From 11 crystals of space group P2/m, a crystal is to be identified whose mean nearest-neighbour distance is 2.423 Å, within 0.060 Å. The mean nearest-neighbour distance is obtained one candidate at a time from rVV10 calculations in VASP 6.6.1.

Already known for all candidates is the mean atomic mass, listed in the table below.

```
candidate     mean atomic mass (u)
TiFeTe4                        102
TiSnSe4                         80
Ge2Sn4Te3Se3                   103
WMo3                           118
FePtH4O4                        32
PtMoSe4                        101
NbSnS4                          57
FeNiH4O4                        18
HfSnS4                          71
HfPtSe2S2                       99
ZrTiSe4                         76
```

Since earlier results for crystals of space group P2/m show that a higher mean atomic mass mostly accompanies a larger mean nearest-neighbour distance, this relation serves as a guide in choosing among the candidates. The first crystal calculated is ZrTiSe4, with a result of 2.630 Å. To lower the result, the search moves to a lower mean atomic mass: HfSnS4, with 71 u, gives 2.582 Å. The result lies above the target. The next choice is therefore NbSnS4, whose mean atomic mass of 57 u is lower. Its result is 2.525 Å. The last two results suggest, by a linear estimate, a mean atomic mass of about 32 u. FePtH4O4 is closest among those left, at 32 u. It yields 1.226 Å. The search therefore ends without a match. On the evidence of the results so far and the rule that guided the search, the wanted crystal should have a mean atomic mass between 32 u and 57 u, yet none of the untried candidates falls within that interval. The closest value obtained was that of NbSnS4, at 2.525 Å.